Here the task was to find, among 11 crystals that contain yttrium, a crystal with an effective hole mass of 1.361 mₑ (tolerance 0.080 mₑ). We worked through them one by one with PBEsol calculations in VASP. All the crystal structures had been relaxed beforehand with PBE, and those were the structures the calculations used.

Earlier calculations had already given us the minimum direct gap of all the candidates. They are listed here.

```
candidate	minimum direct gap (eV)
YSc2GaN4 (R3m)	1.43
Y2ZrCdO6 (P2_1/c)	1.92
YSc3Al2N6 (C2)	1.30
Y2ScAlN4 (P-42m)	0.83
YSc4InN6 (C2)	1.39
Y6MoO12 (R-3)	2.39
YAl2InN4 (Pm)	1.59
YNbO4 (P2_1/c)	2.09
LuYSe2F2 (R-3m)	2.69
YScTa2O8 (C2)	3.87
Y2ZrHgO6 (P2_1/c)	2.37
```

The choice was guided by earlier results for crystals that contain yttrium, where those with a larger minimum direct gap mostly also had a larger effective hole mass.

We started with Y2ScAlN4, which gave 1.268 mₑ. It was too low, so we went for a crystal with a larger minimum direct gap. That was YSc3Al2N6, at 1.30 eV, and it came out at 0.398 mₑ. The result for YSc3Al2N6 moved away from the target, against the rule of thumb, so minimum direct gap was not all that mattered. We went on with the search. With the result below the target, we chose YAl2InN4, which had a larger minimum direct gap at 1.59 eV, and got 1.336 mₑ. So this crystal was the one, and the search ended.